Locating a prescribed minimum optical phonon frequency among crystals that contain antimony

A search was undertaken among 10 crystals that contain antimony for a minimum optical phonon frequency of 36.5 cm⁻¹, within 4.0 cm⁻¹. Candidates are treated individually, with PBE in VASP 6.6.1. For each candidate, the volume per atom has been determined in earlier calculations. These values are as follows.

<table>
<tr><th>candidate</th><th>structure</th><th>volume per atom (Å³)</th></tr>
<tr><td>Ga3In3SbAs5</td><td>Pm</td><td>27.685</td></tr>
<tr><td>AlB3Sb2P2</td><td>Amm2</td><td>17.059</td></tr>
<tr><td>NiSb</td><td>NiAs type</td><td>17.631</td></tr>
<tr><td>Al2Ga2SbAs3</td><td>R3m</td><td>25.265</td></tr>
<tr><td>Al4SbAs2P</td><td>P3m1</td><td>24.384</td></tr>
<tr><td>Ga5BiSb4</td><td>R3m</td><td>30.695</td></tr>
<tr><td>K2TaSbO6</td><td>Fm-3m</td><td>12.992</td></tr>
<tr><td>AlGa3Sb2As2</td><td>Cm</td><td>26.986</td></tr>
<tr><td>Al2SbP</td><td>P-4m2</td><td>25.187</td></tr>
<tr><td>Bi3Sb5</td><td>R3m</td><td>33.891</td></tr>
</table>

Within crystals that contain antimony, earlier results suggest that the minimum optical phonon frequency is mostly lower where the volume per atom is larger. The candidates are chosen with this in mind.

The first candidate is AlGa3Sb2As2, whose minimum optical phonon frequency comes out as 49.4 cm⁻¹.

Because the result is too high, a candidate with a larger volume per atom followed, namely Ga5BiSb4 with 30.695 Å³. The calculated value is 27.9 cm⁻¹.

A straight line through the last two results places the target at a volume per atom of about 29.211 Å³. Of the remaining candidates, Ga3In3SbAs5 comes nearest, at 27.685 Å³, and it gave 39.9 cm⁻¹.

This identifies the crystal sought, and no further candidates need to be examined.